Screening crystals with the cubic Laves structure for density of states near the Fermi level

Among 17 crystals with the cubic Laves structure, which has a density of states near the Fermi level of 1.194 states/eV per atom, within 0.040 states/eV per atom? We calculate the density of states near the Fermi level for one candidate after another with LDA in VASP. The mean nearest-neighbour distance of each candidate is known from earlier calculations and is listed below.

```
candidate  mean nearest-neighbour distance (Å)
HfCo2                                   2.5041
ThIr2                                   2.8403
TaCo2                                   2.4630
YPt2                                    2.8232
TiCo2                                   2.4251
ThPt2                                   2.8801
CaLi2                                   3.1777
ZrMo2                                   2.8008
YNi2                                    2.6134
ZrCo2                                   2.5203
Li2Y                                    3.0112
ThNi2                                   2.6754
ScAl2                                   2.7904
GdRu2                                   2.7722
ThRu2                                   2.8145
Li2Mg                                   2.8583
NbCo2                                   2.4632
```

Among crystals with the cubic Laves structure, a larger mean nearest-neighbour distance mostly goes with a lower density of states near the Fermi level, according to earlier results. The search uses this rule.

A first calculation, for TaCo2, yields a density of states near the Fermi level of 1.489 states/eV per atom.

The value exceeds the target, so the choice moves to a larger mean nearest-neighbour distance. ThNi2 (2.6754 Å) gives 0.934 states/eV per atom.

A linear estimate based on the last two runs points to a mean nearest-neighbour distance of about 2.5759 Å. YNi2, at 2.6134 Å, is the nearest remaining choice and gives 0.474 states/eV per atom.

The result for YNi2 moved away from the target, against the rule of thumb. The mean nearest-neighbour distance is therefore not the only factor. The search continues. Since the value was below the target, we chose a crystal with a smaller mean nearest-neighbour distance. The choice was NbCo2, at 2.4632 Å, which gave 1.496 states/eV per atom.

Linear estimate from the last two points: a mean nearest-neighbour distance of about 2.5076 Å. The closest remaining candidate is HfCo2, at 2.5041 Å, which gives 1.264 states/eV per atom.

The result exceeds the target. We therefore choose ZrCo2, whose mean nearest-neighbour distance is larger (2.5203 Å), and obtain 1.167 states/eV per atom.

Since this agrees with the target 1.194 states/eV per atom, the crystal sought has been found.